I have 13 crystals that contain oxygen to choose from and want one with a mean nearest-neighbour distance of 2.07 Å, within 0.03 Å. The mean nearest-neighbour distance is calculated with revPBE+D3(BJ) in CP2K, candidate by candidate.

For every candidate I already know the mean atomic mass, as the following table shows.

\begin{tabular}{lr}
\hline
candidate & mean atomic mass (u) \\
\hline
Zn3Sb2O8 (P2\_1/c) & 44 \\
SnO2 (rutile) & 50 \\
SrPbO2 (Pma2) & 82 \\
KCdCO3F (P-6m2) & 33 \\
In2O (Pn-3m) & 82 \\
Ag2O (Pn-3m) & 77 \\
SiGeO4 (Cmmm) & 27 \\
LiInO (P4/mmm) & 46 \\
Ca12BiSb3P2O3 (Fmm2) & 55 \\
Ba3Ca3GaBiO2 (P-4m2) & 84 \\
Ca4SbPO (I4mm) & 47 \\
ZnAl2O4 (spinel) & 26 \\
KCaCO3F (P-6m2) & 23 \\
\hline
\end{tabular}

Earlier results for crystals that contain oxygen show that those with a higher mean atomic mass mostly have a larger mean nearest-neighbour distance. I use this to guide my choice.

My first calculation is for Zn3Sb2O8, and it gives 1.96 Å.

That is too low, so I turn to a crystal with a higher mean atomic mass: SnO2, whose mean atomic mass is 50 u. It gives 2.08 Å.

So this is the crystal the search was after, and I stop here.